We look among 9 crystals of space group P-3m1 for one whose maximum zone-centre phonon frequency without LO shift is 254.5 cm⁻¹, to within 20.0 cm⁻¹. Each candidate is calculated separately with r2SCAN+rVV10 in VASP. Known mean nearest-neighbour distances of the candidates, from earlier calculations:

\begin{tabular}{lr}
\hline
candidate & mean nearest-neighbour distance (Å) \\
\hline
HfSeS & 2.60 \\
Pb2Bi2Se5 & 2.96 \\
BSbP2 & 2.11 \\
Ga2TeSe & 2.50 \\
Ge2As2Te5 & 2.89 \\
GaInS2 & 2.43 \\
BSbAs2 & 2.30 \\
PtSnS4 & 2.48 \\
Ge2Sb2Te5 & 2.98 \\
\hline
\end{tabular}

For crystals of space group P-3m1, earlier results point one way: a larger mean nearest-neighbour distance mostly comes with a lower maximum zone-centre phonon frequency without LO shift. The choice of candidate follows this.

The first run, for Ge2Sb2Te5, gives 192.9 cm⁻¹. Since that is too low, we pick a crystal with a smaller mean nearest-neighbour distance, namely Ge2As2Te5 at 2.89 Å. It gives 195.6 cm⁻¹. The result is below the target, so we move to a smaller mean nearest-neighbour distance. HfSeS has 2.60 Å and gives 322.3 cm⁻¹. So this is where the search stops. Going by the results so far and the rule we used to pick candidates, the crystal we want should have a mean nearest-neighbour distance between 2.60 Å and 2.89 Å. None of the untried candidates falls in that range. The closest we got was Ge2As2Te5's, at 195.6 cm⁻¹.